I searched 14 crystals that contain tantalum for a density of 10.9 g/cm³ within 0.3 g/cm³. The density of each candidate was computed individually with PBEsol in VASP.

For all candidates the mean atomic mass is known beforehand, as shown here.

```
candidate          mean atomic mass (u)
HfTaNb2Si8 (Imm2)                 64.16
K2TaNbO6 (R3m)                    44.80
Ta2NbSiC2 (P-3m1)                 84.49
Hf2Ta2NbCN4 (Cm)                  87.98
LiTaF6 (R-3)                      37.73
TaNbCo9W (R3m)                    82.34
Ta4MoC5 (R-3m)                    87.98
Zr2TaC3 (P-6m2)                   66.57
TaNbCN (P3)                       74.97
Ta2NbVO8 (Cmmm)                   52.81
TaSi4C5 (P3m1)                    35.33
Ta2VCo6Ni3 (R3m)                  78.54
TaSi5Ge3C3 (Cm)                   47.94
TiTa3NbC5 (R3m)                   74.37
```

Earlier results show a tendency among crystals that contain tantalum: a higher mean atomic mass mostly goes with a higher density. This served as a guide for the choice.

I began with TaSi5Ge3C3, which gave 5.3 g/cm³. With the result too low, a higher mean atomic mass was called for, and Ta2VCo6Ni3 (78.54 u) came next, giving 11.5 g/cm³. A straight line through the last two results put the target at a mean atomic mass of about 75.58 u. Of the remaining candidates, TaNbCN came nearest (74.97 u) and gave 10.7 g/cm³. That places the crystal within the tolerance, and the search among the candidates ended there.